## Target volume per atom of BaSrZr2O6 (P4/mmm): scan over biaxial strain in the (001) plane

We searched for the biaxial strain in the (001) plane that brought the volume per atom of BaSrZr2O6 (P4/mmm) to 14.2 Å³, within 0.1 Å³, using rigid-ion Morse calculations in LAMMPS. Runs could be carried out only at -4.5, -3, -1.5 and 0 %.

At 0 %, the first calculation gave 14.6 Å³. So far the value had been too high. It is established that stretching a crystal usually gives it more volume, so −3 % was chosen for the next run, and it gave 13.9 Å³.

Drawing a straight line through the last two results gave about −1.7 % for the target. The run at −1.5 %, the nearest possible setting, gave 14.2 Å³. The value fell within the tolerance around the target of 14.2 Å³, which ended the search.